**Screening of crystals of space group Fmm2 by density**

We search 8 crystals of space group Fmm2 for a density of 5.1 g/cm³, within 0.2 g/cm³, calculating one candidate at a time with PET-OMat-S in UPET.

Each candidate's mean atomic mass is known beforehand and is given here.

| candidate | mean atomic mass (u) |
|---|---|
| Al2Ga2P3N | 37.54 |
| Co2Sn3Pb | 113.53 |
| In3Au12Sb | 176.87 |
| Al3GaSb2As2 | 68.00 |
| TiTaAl9Ni | 44.20 |
| AlGa3As2N2 | 51.75 |
| W3Si5Ge | 84.95 |
| Ti2V2Si3Ge | 44.31 |

Since earlier results for crystals of space group Fmm2 mostly pair a higher mean atomic mass with a higher density, the candidates are chosen accordingly.

Starting with W3Si5Ge, the result is 10.1 g/cm³. The value is too high, so we turn to TiTaAl9Ni, whose mean atomic mass is lower at 44.20 u. Its result is 4.7 g/cm³. A linear estimate from the last two results places the target near a mean atomic mass of 47.22 u. The closest remaining candidate is Ti2V2Si3Ge, at 44.31 u, with 5.1 g/cm³. This result lies within the tolerance, so this crystal is the one looked for.